# Searching point defects in crystals that contain indium for a given defect formation energy

Problem: from 9 point defects in crystals that contain indium, find a crystal with a defect formation energy of 2.472 eV (tolerance 0.200 eV). The defect formation energy is computed with r2SCAN in VASP for one candidate at a time. For each candidate, the table lists the outward shift of the neighbours obtained in earlier calculations.

| candidate | crystal structure | defect | mean outward shift of neighbours (Å) |
|---|---|---|---|
| Al2InN3 | Cmc2_1 | In-on-Al antisite (site 1 of 2), cell of 24 atoms | 0.184 |
| AlGaIn2Sb4 | P-4m2 | Ga-on-In antisite, cell of 32 atoms | -0.126 |
| ScInSi2O7 | C2 | O vacancy (site 2 of 4), cell of 32 atoms | 0.180 |
| Al3InC3 | P-6m2 | C vacancy (5-fold site), cell of 27 atoms | 0.113 |
| Al2GaInN4 | Pm | Al vacancy (site 2 of 2), cell of 31 atoms | 0.293 |
| In2AsP | R3m | In-on-P antisite, cell of 28 atoms | 0.170 |
| In3AsP2 | Pmm2 | In-on-As antisite, cell of 24 atoms | 0.116 |
| AlGaIn6N8 | P3m1 | N vacancy (site 3 of 4), cell of 31 atoms | -0.036 |
| Sc3Al2InN6 | C2 | Sc-on-Al antisite (site 2 of 2), cell of 36 atoms | 0.082 |

For point defects in crystals that contain indium, earlier results indicate that a larger outward shift of the neighbours mostly goes with a higher defect formation energy. The search uses this relation. The search begins with the O vacancy in ScInSi2O7, and the result is 5.403 eV. This is too high, so a crystal with a smaller outward shift of the neighbours is taken next: the C vacancy in Al3InC3, with 0.113 Å. It gives 1.211 eV. A linear estimate places the target near an outward shift of the neighbours of 0.133 Å. The next candidate is the In-on-As antisite in In3AsP2 (0.116 Å), the closest of those remaining, with a result of 2.485 eV. This crystal is the one sought, and the search ends.